The target is a mean nearest-neighbour distance of 2.638 Å (within 0.001 Å) for TaV2 (cubic Laves). Calculations with r2SCAN in the unnamed code locate the required pressure. We considered exclusively the values 0, 2, 4 and 6 GPa.

A first calculation at 2 GPa returns 2.646 Å. The value so far is too high. Since pressure usually brings the atoms closer together, the next run uses 6 GPa and gives 2.631 Å. Following a straight line through the latest pair of runs points to roughly 4.1 GPa. The calculation at 4 GPa returns 2.638 Å. Since this matches the target of 2.638 Å within the tolerance, no further runs are needed.